We look for the pressure that brings the lattice parameter a of Si2GeO6 (C222) to 5.10 Å (tolerance 0.01 Å), calculating with PBE in GPAW 26.7.0. Settings available for runs: 0, 2, 4, 6 and 8 GPa. Intermediate values are not covered.

We start at 2 GPa and obtain 5.17 Å. The current result is too high, and pressure usually shortens the lattice parameters. The search therefore moves to 6 GPa and obtains 5.12 Å. From a linear estimate the target lies at about 7.6 GPa. Running at the nearest setting, 8 GPa, yields 5.10 Å. This meets the target of 5.10 Å within tolerance, and the search ends after three runs in total.